Which of 16 crystals that contain silicon comes to an effective hole mass of 3.07 mₑ, within 0.10 mₑ, was determined through successive mBJ calculations in VASP, one candidate per run. Before the calculations, the structures were relaxed with PBE. For each candidate, the band gap had already been calculated. These values are as follows.

| candidate | structure | band gap (eV) |
|---|---|---|
| Si2GeSnO8 | P1 | 5.2 |
| MgSiO3 | Ibam | 7.2 |
| ZrHfSi2O8 | I-4m2 | 5.7 |
| Zr2TiSiO8 | Cmm2 | 3.1 |
| TiSiC2 | P6_3mc | 1.3 |
| Si2PbC3 | Imm2 | 1.3 |
| HfSi2SnO8 | Pmmm | 3.3 |
| SiGe3Sn4N8 | P1 | 1.7 |
| HfSi3C4 | P3m1 | 1.6 |
| TiPtSi | half-Heusler | 1.1 |
| TiSiO4 | P-42_1m | 2.9 |
| Mg2SiGeN4 | Pc | 4.5 |
| SiGeSn2O8 | C2/m | 2.7 |
| SiGeSn2O8 | P-1 | 2.9 |
| Si3Sn | P3 | 0.9 |
| TiSiN2O | Cc | 3.0 |

In earlier results for crystals that contain silicon, the band gap and the effective hole mass mostly rise together, and this relation guided which candidate came next.

Starting with TiSiO4, the calculation gives an effective hole mass of 2.09 mₑ. Too low a value calls for a larger band gap, so Si2GeSnO8, with 5.2 eV, follows and gives 3.11 mₑ. Its result meets the target of 3.07 mₑ within the tolerance, which identifies it as the crystal sought.